Biaxial strain in the (001) plane and the mean nearest-neighbour distance of K2Te (antifluorite)

At which biaxial strain in the (001) plane does the mean nearest-neighbour distance of K2Te (antifluorite) come to 3.558 Å, within 0.003 Å? The question is addressed by calculations with r2SCAN, carried out in VASP. Calculations are available only at -2, -1, 0, +1 and +2 %, so the question can be answered only for these settings.

At 0 %, the initial calculation yields 3.545 Å. Given that stretching a crystal usually moves its atoms apart, and that the present value is too low, the setting +1 % follows. Its result is 3.559 Å.

This lies within the tolerance, and the search ends. By interpolation between the runs, the value of exactly 3.558 Å corresponds to about +0.93 %.